Selection of a crystal by work function from films with (0001) faces that contain tin

We sought, among 12 films with (0001) faces that contain tin, a crystal with a work function of 4.54 eV to within 0.03 eV. Candidates were calculated one after another with PBEsol using the unnamed code.

For each candidate, the mean nearest-neighbour distance is already available from earlier calculations and is given in the table below.

| candidate | crystal structure | film | mean nearest-neighbour distance (Å) |
|---|---|---|---|
| Mg3Ag3Sn2(0001) | – | 10 Å, Ag at the surface | 2.873 |
| SnPb3(0001) | P6_3/mmc | 5.6 Å | 3.182 |
| Mn3Ni3Sn2(0001) | – | 8 Å, Ni at the surface | 2.517 |
| Hf5In4Sn6(0001) | – | 13 Å, In at the surface | 2.941 |
| Cu3Sn(0001) | P6_3/mmc | 8.5 Å | 2.597 |
| Mg3Zn3Sn2(0001) | – | 10 Å, Zn at the surface | 2.867 |
| AlCu2Sn2(0001) | – | 13 Å, Al at the surface | 2.594 |
| MoSiSn(0001) | P3_212 | 11.7 Å | 2.583 |
| Mg3Sn(0001) | – | 10 Å, Mg at the surface | 3.100 |
| HfSn2(0001) | – | 13 Å, Sn at the surface | 2.952 |
| Mn3Sn(0001) | P6_3/mmc | 8.5 Å | 2.515 |
| Ge3Sn2Pb3(0001) | – | 11 Å, Ge at the surface | 2.959 |

For films with (0001) faces that contain tin, earlier results indicate that the work function is mostly smaller where the mean nearest-neighbour distance is larger. The search made use of this relation. For Hf5In4Sn6(0001), the first candidate, the calculation yields 3.90 eV. As the result falls short of the target, we turned to a crystal with a smaller mean nearest-neighbour distance, namely Mn3Sn(0001) (2.515 Å), which yields 4.52 eV. With the tolerance met, this crystal is identified as the one sought.